At which thickness of a film with (111) faces does the surface energy of Ta (bcc) equal 3.50 J/m², within 0.01 J/m²? Calculations with spline MEAM in LAMMPS settle it. Settings are fixed in advance. They are 4.7, 7.6, 10.4 and 13.3 Å, and runs are possible at these only.

A first calculation at 10.4 Å gives 3.55 J/m².

The value is above the target. One run does not show which way to go. So a second run is made at 7.6 Å, giving 3.50 J/m². That is close enough to 3.50 J/m². No further runs are needed.